A target effective electron mass among crystals of four elements

Using SIESTA and LDA, the effective electron mass of 10 crystals of four elements is calculated one candidate at a time until a value of 0.087 mₑ within 0.010 mₑ is found. Structural relaxation had been carried out separately, with rev-vdW-DF2, prior to these calculations.

Listed below is the minimum direct gap of every candidate, as known from earlier calculations.

```
candidate   structure  minimum direct gap (eV)
AlB5P2N4         P3m1                      0.9
AlB3P2N2         P3m1                      0.6
WMoTe2Se2        P3m1                      1.1
HfSn2Se4S2       P3m1                      0.9
WMoTe2Se2       P-6m2                      0.7
GeBiSbTe4         R3m                      0.4
Ge2Sn2Se3S         Pm                      0.8
WMoTe2Se2          Cm                      1.0
WMoTe3Se           Pm                      0.9
MgGeSn2O4          Cm                      1.9
```

Among crystals of four elements, a larger minimum direct gap has mostly gone with a larger effective electron mass in earlier results. The choice of candidate is guided by this.

The effective electron mass of AlB5P2N4, taken first, comes out as 0.818 mₑ. As the last value lies above the target, GeBiSbTe4, with a smaller minimum direct gap of 0.4 eV, follows. It yields 0.088 mₑ. The crystal sought is thereby found, and no further candidates are examined.